To find, among 12 crystals that contain nitrogen, the one with an elastic constant C11 of 409 GPa, within 10 GPa, I calculated the candidates one by one using MACE-MPA-0 in MACE.

Earlier calculations give the formation energy for every candidate, and I have collected these in the following table.

```
candidate          formation energy (eV/atom)
Hf2V3N5 (R-3m)                          -1.34
Al4Sb2AsN (R3m)                         -0.19
HfTiRuN3 (P3m1)                         -1.05
In6Sb5N (P31m)                          -0.04
ZnSiN2 (P-6m2)                          -0.06
Al2Ga3As2N3 (R3m)                       -0.37
TaMoN2 (P-6)                            -0.59
Zr2HfTaN4 (P4mm)                        -1.56
Mg2Sc6N (Fm-3m)                         -0.44
ZrHfVN3 (I4mm)                          -1.50
Nb4VAlN6 (P3m1)                         -0.96
Nb2WCN2 (P-6m2)                         -0.53
```

In earlier results for crystals that contain nitrogen, the ones with a higher formation energy mostly have a lower elastic constant C11, so I picked candidates with that in mind. To begin with I took Nb4VAlN6, which gave 395 GPa. That is too low, so next I took a crystal with a lower formation energy: HfTiRuN3, whose formation energy is -1.05 eV/atom. It gave 312 GPa. The rule of thumb failed for HfTiRuN3, whose result lay further from the target, so the formation energy alone does not settle it. The search continued from that point. Since the result was below the target, I moved to Hf2V3N5, with a lower formation energy of -1.34 eV/atom, and got 388 GPa. The last two results, joined by a straight line, point to a formation energy of about -1.42 eV/atom. Among the remaining crystals ZrHfVN3 is closest, with -1.50 eV/atom, and it gave 415 GPa. This is therefore the crystal the search was meant to find, reached after four runs.